# Exercise: searching crystals that contain lead for a wanted formation energy

We have 13 crystals that contain lead. We look for one with a formation energy of -0.72 eV/atom, within 0.08 eV/atom. Each candidate is calculated separately with PBE, using VASP. From earlier calculations, each candidate has a known volume per atom. The table gives them.

\begin{tabular}{lr}
\hline
candidate & volume per atom (Å³) \\
\hline
SrPbO3 (cubic perovskite) & 15.79 \\
Hf3Ge2PbC2 (Cmm2) & 22.27 \\
BaSn2PbO6 (P4/mmm) & 14.37 \\
Pb2SeS (Pmm2) & 28.78 \\
GePb3 (P-4m2) & 38.53 \\
SrPbS2O6 (Pm) & 15.09 \\
Si2PbN4 (I-42d) & 12.05 \\
V3Pd5Pb2 (R-3m) & 17.15 \\
Ca2PbP2 (P-4m2) & 26.90 \\
AgAuPb2 (Heusler) & 24.51 \\
MgZnCdPbTe4 (Cm) & 35.82 \\
LiLaPbP2 (Pmmm) & 22.18 \\
BaTiSnPbO6 (F-43m) & 13.52 \\
\hline
\end{tabular}

Among crystals that contain lead, a larger volume per atom mostly goes with a higher formation energy. This is known from earlier results, and it guides our choice.

We start with SrPbO3. The result is -1.60 eV/atom. We are too low. A crystal with a larger volume per atom should help. AgAuPb2 has 24.51 Å³ and gives 0.03 eV/atom. Fit a straight line to the last two results. The target then lies at a volume per atom of roughly 20.50 Å³. So we take LiLaPbP2, whose volume per atom is 22.18 Å³. It gives -0.73 eV/atom. This crystal meets the target of -0.72 eV/atom. We stop after three runs.